Search of films that contain carbon for a wanted work function

Among 10 films that contain carbon, one with a work function of 3.86 eV, within 0.08 eV, was to be found. Candidates were calculated one at a time with PBEsol in VASP.

For each candidate the mean nearest-neighbour distance was known beforehand from earlier calculations, as shown in the following table.

```
candidate,crystal structure,film,mean nearest-neighbour distance (Å)
Si3GeC2(010),Cc,15.1 Å,1.9577
ZrHf2C3(001),Immm,14.7 Å,2.2576
ZrHf3CN(010),Amm2,3.8 Å,2.1978
LiC6(10-10),P6/mmm,7.5 Å,1.4858
ZrNbCN(11-20),R3m,4.8 Å,2.1511
VC(001),rock salt,4.1 Å,1.9881
Ti2Al2CN(010),Imm2,8.3 Å,2.0165
SiC(10-10),NiAs type,9.9 Å,1.9898
TiNb3CN3(11-20),R3m,4.6 Å,2.0836
HfTa2C3(010),Immm,4.5 Å,2.1635
```

Among films that contain carbon, earlier results indicate that the work function is mostly smaller where the mean nearest-neighbour distance is larger. This served as a guide in the search.

The first calculation was done for ZrHf2C3(001) and gave a work function of 3.70 eV. To bring the result up, ZrHf3CN(010) was taken next, as its mean nearest-neighbour distance of 2.1978 Å is smaller. It gave 3.74 eV. By a linear estimate through the last two results, the target lies at a mean nearest-neighbour distance of about 2.0184 Å. Among the remaining candidates, Ti2Al2CN(010) is closest, at 2.0165 Å, and gave 3.83 eV. This lies within the tolerance, and the search was stopped after three runs, with this crystal as the result.